The uniaxial stress of RbAlSiO4 (P6_3) depends on the strain along [11-20] under uniaxial stress. The aim is a value of -2.027 GPa, within 0.300 GPa. The runs use PBE in VASP 6.6.1. Calculations are available only at -3, -1.5, +1.5 and +3 %.

Run 1 is at +3 % and gives 2.776 GPa. A result that is too high calls for a change of setting. The change is chosen because more stretching needs more tensile stress. -1.5 % is taken next. It yields -1.362 GPa. The change was in the right direction but too small. So the search moves on to -3 %. The value there is -2.662 GPa. Settings -3 % and -1.5 % are neighbours. One result lies above -2.027 GPa, the other below it. Both are outside the tolerance. The closer result belongs to -3 % and is -2.662 GPa. A linear estimate places the target at about -2.3 %.

All runs are collected in the following table. They appear in the order in which they were carried out.

```
strain (%)  uniaxial stress (GPa)
3                           2.776
-1.5                       -1.362
-3                         -2.662
```